Here 10 crystals of space group R-3 that contain oxygen are searched for a minimum direct gap of 4.1 eV, within 0.1 eV. PBE0 runs in VASP take them one after another. All crystals were relaxed with PBE first.

Each candidate comes with a known mean atomic mass, as follows:

| candidate | mean atomic mass (u) |
|---|---|
| Li8PbO6 | 24 |
| Li8ZrO6 | 16 |
| La2TiPbO6 | 63 |
| La2AlBiO6 | 61 |
| La2ScAlO6 | 45 |
| Li8TiO6 | 13 |
| MgSnO3 | 38 |
| MgTiO3 | 24 |
| Li8HfO6 | 22 |
| BaTiO3 | 47 |

Earlier results for crystals of space group R-3 that contain oxygen show that a higher mean atomic mass mostly goes with a smaller minimum direct gap. This guides the choice. First up: MgTiO3. Result: 5.9 eV. To bring the value down, the next candidate has a higher mean atomic mass: BaTiO3 (47 u). It returns 5.9 eV. Above target, so La2TiPbO6 is chosen for its higher mean atomic mass of 63 u. It yields 4.0 eV. This is the crystal that was looked for.